Which of 14 films with (100) faces has an ionisation energy of 5.161 eV, within 0.090 eV? The ionisation energy is calculated for one candidate at a time with r2SCAN in GPAW. The crystal structures used here were relaxed beforehand with PBEsol. For each candidate, the band gap is already known from previous calculations and is listed below.

| candidate | crystal structure | film | band gap (eV) |
|---|---|---|---|
| SnPb2TeSe2(100) | Immm | 4.3 Å | 0.726 |
| GaIn2As3(100) | I-4m2 | 6.3 Å | 0.483 |
| AlGaS3(100) | C2/m | 22.7 Å | 1.184 |
| Ga3As2P(100) | Imm2 | 7.9 Å | 1.341 |
| Ga4InAs5(100) | I-4 | 4.6 Å | 0.695 |
| SiGe3Sn2(100) | Imm2 | 4.2 Å, H-capped | 1.369 |
| NaLiGa2Te4(100) | I-4 | 16.9 Å | 1.768 |
| AlGa2As2P(100) | I-4m2 | 7.9 Å | 1.375 |
| TiGeO4(100) | Cmmm | 9.6 Å | 1.528 |
| HfTiO4(100) | I-4m2 | 7.8 Å | 3.500 |
| LiGaS2(100) | Pmn2_1 | 17.1 Å | 2.558 |
| AlGa2AsP2(100) | I-4m2 | 7.8 Å | 1.404 |
| Ga2InP3(100) | Imm2 | 7.9 Å | 1.546 |
| Si5Ge(100) | I-4m2 | 3.9 Å, H-capped | 2.364 |

Among films with (100) faces, a larger band gap has mostly gone with a higher ionisation energy in earlier results. This trend guides the choice of candidates. The first candidate is LiGaS2(100), with a calculated ionisation energy of 6.272 eV. The result is above the target. The search therefore moves to a crystal with a smaller band gap, Ga2InP3(100) (1.546 eV), which gives 5.566 eV. By a straight line through the two latest results, the target lies near a band gap of 0.965 eV. So next is AlGaS3(100), at 1.184 eV: 6.461 eV. The value for AlGaS3(100) went in the wrong direction, despite what the band gap suggested. The band gap alone does not fix the result, so the search carries on. To bring the value down, the next candidate should have a smaller band gap. The choice is GaIn2As3(100), at 0.483 eV, which gives 5.075 eV. With this result inside the tolerance, the crystal is identified, and the workflow stops after four runs.